Finding the strain along [010] under uniaxial stress at which Ge2N2O (Cmc2_1) reached the transverse strain we wanted

We used CP2K with LDA to work out which strain along [010] under uniaxial stress gave Ge2N2O (Cmc2_1) a transverse strain of -0.27 %, allowing 0.03 % either way. Only the settings -2, -1, +1 and +2 % are admissible for the calculations.

The first run, at -1 %, gave 0.09 %. Since a crystal that is stretched in one direction usually shrinks across it, and our value was too high, we went to +2 % next. It came out at -0.29 %. That landed within the tolerance, which ended the search.